I wanted to know at which biaxial strain in the (001) plane the in-plane stress of FeSb2S4 (Pnma) reaches -1.5 GPa, within 0.3 GPa. I answered this with calculations using r2SCAN in VASP 6.6.1. I can only run the calculation at the following settings: -2.4, -1.2, +1.2 and +2.4 %.

A first calculation at -2.4 % gives -3.2 GPa.
The current value is too low. From physics, more stretching needs more tensile stress. The next setting is therefore -1.2 %, and there the value is -1.5 GPa.
The result meets the target of -1.5 GPa within the tolerance, so the search ends after two runs.